At which biaxial strain in the (001) plane does the volume per atom of Al4SbAs3 (P-43m) come to 25.141 Å³, within 0.030 Å³? We run PBE calculations in VASP to find out. We restrict the search to -0.75, 0, +0.75 and +1.5 %, since the setup allows runs at these settings only.

We start at +1.5 % and get 25.527 Å³.

The current value is too high, and stretching a crystal usually gives it more volume. The next run therefore uses 0 % and returns 25.138 Å³. This lies within the tolerance, and the search closes after two runs.